The aim is to find the biaxial strain in the (0001) plane at which NaS (P-62m) has a strain normal to the plane of -0.3 %, within 0.1 %. Each run is a PBE calculation in GPAW 26.7.0. A run can be set up at -2, -1, +1 and +2 %, but not at any other setting.

The first setting is -1 %, and it gives 0.4 %. So far the result is too high. It is known that a crystal that is stretched in a plane usually gets thinner across it. This points to +1 % as the next setting, which gives -0.3 %. This is within the tolerance, and the search ends after two runs.